Which of these 15 films that contain oxygen has an ionisation energy of 9.57 eV? We accept anything within 0.20 eV and check candidates one by one with HSE06@PBE calculations in GPAW. We took the structures as relaxed with PBEsol and did not relax them again.

Here is the band gap for each candidate, known from earlier calculations:

| candidate | crystal structure | film | band gap (eV) |
|---|---|---|---|
| SiGeAs2O(010) | Cc | 12.7 Å | 1.518 |
| Mg2ZnO3(10-10) | P-3m1 | 5.2 Å | 2.858 |
| YOF(0001) | R-3m | 6.3 Å | 6.246 |
| Sn2PbO3(010) | P2_1/m | 7.9 Å | 1.546 |
| BaSeO3(010) | P2_1/m | 11.3 Å | 4.916 |
| LaBiSe2O(100) | P4/nmm | 8.2 Å | 1.519 |
| CaCdS2O8(010) | Amm2 | 3.5 Å | 5.088 |
| ZrHfO4(010) | P2_1/m | 5.2 Å | 4.673 |
| GeTe2O6(010) | P2_1/c | 13.8 Å | 4.022 |
| LiAlO2(11-20) | R-3m | 7.0 Å | 4.914 |
| KAgO2(010) | P2_1/c | 3.7 Å | 2.956 |
| SnO2(001) | rutile | 4.8 Å | 2.023 |
| SiO2(001) | P4_12_12 | 8.8 Å | 5.563 |
| SiGeN2O(001) | P2_1 | 4.8 Å | 3.878 |
| GeO2(100) | rutile | 4.4 Å | 4.335 |

For films that contain oxygen, earlier results suggest that a larger band gap mostly goes with a higher ionisation energy. That tells us which candidate to try.

The first candidate is LaBiSe2O(100), which gives 5.55 eV. This is below the target. The next crystal is SiO2(001), whose band gap of 5.563 eV is larger. It gives 9.48 eV. That matches the target of 9.57 eV, and we can stop after two runs.